Search among crystals that contain hafnium for a given formation energy

Goal: which of 13 crystals that contain hafnium has a formation energy of -1.602 eV/atom, within 0.040 eV/atom? Formation energy calculated one candidate at a time, with PBE+D3(BJ) in GPAW. Each candidate's mean atomic mass is already available. Here it is.

```
candidate,structure,mean atomic mass (u)
HfTiI8,C2,124
ZrHfSe4,P-3m1,98
Hf5Te3Se7,P3m1,122
Hf3Te2Se2S2,C2/m,113
HfReTe2S2,P3m1,114
Hf2TeSe2S,Cm,112
HfVSnTe6,P3m1,124
ZrHfBr6Cl2,P1,82
ZrHfSn3Se5S5,P3m1,79
HfTiBrN2Cl,Pm,62
Zr3HfSe6S2,Pm,83
Hf3Sn2Te4Se6,P3m1,117
HfTiBr2N2,P2_1/m,69
```

Among crystals that contain hafnium, earlier results link a higher mean atomic mass to a higher formation energy in most cases. The choice follows this.

Began with Hf3Sn2Te4Se6, which gives -0.785 eV/atom. The value is too high. With a lower mean atomic mass of 79 u, ZrHfSn3Se5S5 is next and gives -0.890 eV/atom. Too high. Next comes HfTiBrN2Cl, whose mean atomic mass is lower at 62 u. Its result is -1.684 eV/atom. From the last two results, a straight line points to a mean atomic mass of about 64 u. Ran HfTiBr2N2 (69 u): -1.630 eV/atom. The crystal we looked for is found. The search ends.